The aim is to find the share of La replaced by Y at which LaH2F (P6/mmm) has a volume per atom of 14.64 Å³, to within 0.20 Å³. Each run uses PBEsol in the unnamed code. Only the settings 0, 33.3, 66.7 and 100 % can be computed.

Run one is made at 0 % and gives 17.15 Å³. A value too high at the extreme setting leaves settings on one side only. Of these, 33.3 % comes next. Its result is 15.92 Å³. The last two runs, joined by a straight line, meet the target near 68 %. Of the available settings, 66.7 % is closest. It gives 14.76 Å³. This is within the tolerance, and the search ends.